The task is to pick from 12 crystals of space group Cm the one whose formation energy is −1.61 eV/atom, to within 0.06 eV/atom. Each candidate in turn is calculated with MACE-MPA-0+D3(BJ), using MACE.

The volume per atom of every candidate is known from earlier calculations. The table lists them.

| candidate | volume per atom (Å³) |
|---|---|
| Bi2Sb4Te9 | 32.4 |
| Sc2SiSnO7 | 13.0 |
| In6TeSe2S3 | 29.5 |
| MgCd2HgSe4 | 28.3 |
| Bi3Sb3Te6SeS2 | 30.4 |
| Bi2Sb2Te3Se3 | 30.1 |
| Mg5Te3Se2 | 29.9 |
| Al3Ga2InAs6 | 23.7 |
| AlGa5As6 | 22.8 |
| AlGa3In2Sb6 | 30.5 |
| Hf3Se2S4 | 22.3 |
| Mo3Te2S4 | 19.5 |

In crystals of space group Cm, a larger volume per atom tends to come with a higher formation energy. Earlier results show this, and it steers the next pick.

The first calculation, for MgCd2HgSe4, gives a formation energy of −0.64 eV/atom. We need to come down, so we choose Hf3Se2S4, whose volume per atom is smaller, at 22.3 Å³. This gives −1.60 eV/atom. This crystal fits. No further candidate is needed.